Candidates among crystals that contain aluminium for a required mean nearest-neighbour distance

Calculations with MACE-MPA-0 in MACE 0.3.16 were performed for one candidate at a time, in order to identify among 12 crystals that contain aluminium one whose mean nearest-neighbour distance is 2.4278 Å, within 0.0300 Å. Each candidate's mean atomic mass, known beforehand, is shown below.

| candidate | mean atomic mass (u) |
|---|---|
| Al3SbAsP3 (Pmm2) | 46.32 |
| Al2Si (CdI2 type) | 27.35 |
| AlNi2O4 (spinel) | 29.77 |
| Al3P2N (C222) | 26.15 |
| Al3Ga4InAs8 (R3m) | 67.13 |
| Ga3AlAs4 (P-43m) | 66.98 |
| TaAl6W (C2/m) | 65.84 |
| AlNO4 (I-4) | 17.50 |
| Al2Ga2Sb3N (Pm) | 71.59 |
| MnZn2Al2Ni3 (P4mm) | 51.97 |
| AlGaIn2O4 (P-31m) | 48.79 |
| Al2Ga3InSb4As2 (C2) | 84.57 |

Earlier results for crystals that contain aluminium show that those with a higher mean atomic mass mostly have a larger mean nearest-neighbour distance. This relation was used to guide the choice of candidates. The first candidate is TaAl6W, whose mean nearest-neighbour distance was calculated as 2.6313 Å. This result is too high, so a candidate with a lower mean atomic mass was taken next: MnZn2Al2Ni3, with a mean atomic mass of 51.97 u. It gave 2.5102 Å. A straight line through the last two results indicates a mean atomic mass near 42.53 u. Among those left, Al3SbAsP3 (46.32 u) is nearest and gave 2.4271 Å. Since the result corresponds to the target of 2.4278 Å, this crystal was taken as the one sought.